Runs with PBE+D3 in VASP are used to find the biaxial strain in the (110) plane at which SrLaGaO4 (I4mm) reaches a strain normal to the plane of 1.203 %. A deviation of up to 0.100 % is accepted. The settings available for runs are -1.5, -0.75, +0.75 and +1.5 %, and no others.

At +0.75 %, the first run yields -0.602 %.

So far the result is too low. Since a crystal that is stretched in a plane usually gets thinner across it, the next run uses -1.5 %. The result is 1.250 %. This falls within the tolerance of the target value, 1.203 %. The search ends after two runs.